Calculations with PBE in VASP 6.6.1 are carried out on 8 films that contain chromium, one at a time, to find one with a surface energy of 0.51 J/m², within 0.08 J/m².

The mean nearest-neighbour distance of each candidate is known from earlier calculations and is listed below.

| candidate | crystal structure | film | mean nearest-neighbour distance (Å) |
|---|---|---|---|
| MnCrSe2(10-10) | P-3m1 | 13.2 Å | 2.6107 |
| CrFeCoSi(110) | F-43m | 4.0 Å | 2.3596 |
| CrN(11-20) | WC type | 5.4 Å | 1.9292 |
| CrW4(0001) | R-3m | 4.5 Å | 2.4796 |
| NbCrO4(110) | I4_1md | 9.4 Å | 1.9001 |
| CrSb2(010) | Pnnm | 6.9 Å | 2.7608 |
| CrTe(10-10) | NiAs type | 7.1 Å | 2.8232 |
| MnCrTe2(11-20) | P-3m1 | 4.2 Å | 2.7352 |

For films that contain chromium, previous results indicate that the surface energy is mostly lower where the mean nearest-neighbour distance is larger. The next candidate is chosen on this basis.

The search begins with MnCrTe2(11-20). Its surface energy is calculated to be 0.30 J/m². As the result is too low, a candidate with a smaller mean nearest-neighbour distance is taken next. For MnCrSe2(10-10) (2.6107 Å), the calculation gives 0.52 J/m². The calculation for MnCrSe2(10-10) yields 0.52 J/m², which is within the tolerance. This concludes the search after two runs.